We seek, among 12 sheets that contain antimony, one with a work function of 4.84 eV (tolerance 0.04 eV). Candidates are calculated one by one with PBEsol in GPAW. Earlier calculations give the mean nearest-neighbour distance of each candidate, listed below.

\begin{tabular}{lr}
\hline
candidate & mean nearest-neighbour distance (Å) \\
\hline
InSbTe3 & 2.9528 \\
SrSbSe2Br & 2.8601 \\
Ge2Sb2Te & 2.6413 \\
GaGeSbTe4 & 2.8556 \\
GaSbTe2Se & 2.7898 \\
SrSbSe2F & 2.5743 \\
GaSbTe3 & 2.8685 \\
GaSbSe3 & 2.6654 \\
CrSbS4 & 2.3949 \\
TaNbSb2Se8 & 2.5857 \\
InSb & 2.9538 \\
TaNbSb2S8 & 2.4747 \\
\hline
\end{tabular}

Among sheets that contain antimony, a larger mean nearest-neighbour distance has mostly gone with a smaller work function in earlier results, and we use this to choose.

1. First, GaSbTe2Se: 4.94 eV.
2. Too high, so GaGeSbTe4 is tried next, with its larger mean nearest-neighbour distance of 2.8556 Å. Result: 4.85 eV.

The result agrees with the target of 4.84 eV within the tolerance, so this is the crystal sought.